Going through crystals that contain copper to match a density

We're looking through 9 crystals that contain copper for a density of 4.5 g/cm³, with a tolerance of 0.2 g/cm³. The density of each candidate is calculated with r2SCAN in GPAW 26.7.0 as we go.

Each candidate comes with a known mean atomic mass:

| candidate | structure | mean atomic mass (u) |
|---|---|---|
| ZnCu2PbS4 | I-4 | 66 |
| AlCuTeS | P-4 | 63 |
| CuAgAu2Sn2 | Immm | 134 |
| TiGa5Cu2 | I4/mmm | 65 |
| TiCu6W | Pmm2 | 77 |
| Cu2GeSe3 | Imm2 | 73 |
| Cu2HgSiTe4 | I-42m | 108 |
| ZnCuSe2 | R3m | 72 |
| MgCuP | P4/nmm | 40 |

Because earlier results for crystals that contain copper show a higher mean atomic mass mostly paired with a higher density, the mean atomic mass guides which candidate to try.

The first candidate is ZnCuSe2, and it gives 5.6 g/cm³.

That is too high, so a crystal with a lower mean atomic mass comes next: AlCuTeS, with a mean atomic mass of 63 u. It gives 4.6 g/cm³.

So this is the crystal we were looking for.